The question taken up next concerns HfSe2 (CdI2 type): which biaxial strain in the (0001) plane gives it a volume per atom of 25.6 Å³, to within 0.1 Å³? It is settled by calculations with r2SCAN+D3(BJ) in VASP 6.6.1. Calculations are available at -0.75, 0, +0.75 and +1.5 % and at no other settings.

We begin at 0 %, where the calculation yields 25.1 Å³. The value so far is too low. Since stretching a crystal usually gives it more volume, the next setting is +1.5 %, which gives 25.7 Å³. With this result inside the tolerance, the search stops here, having taken two runs.